At which biaxial strain in the (001) plane does the density of Ni2Pd2SiGe3 (Pm) reach 8.01 g/cm³, to within 0.01 g/cm³? Calculations with MACE-MPA-0 in MACE 0.3.16 answer the question. The available runs cover 0, +1.2, +2.4 and +3.6 % and nothing in between.

We start at 0 % and obtain 8.18 g/cm³.
The value so far is too high. Since stretching a crystal usually lowers its density, the next setting to try is +1.2 %, which gives 8.09 g/cm³.
A linear estimate based on the last two runs lands at about +2.3 %, so the next run uses +2.4 %, the nearest available setting. It gives 8.01 g/cm³.
This lies close enough to the target to end the search.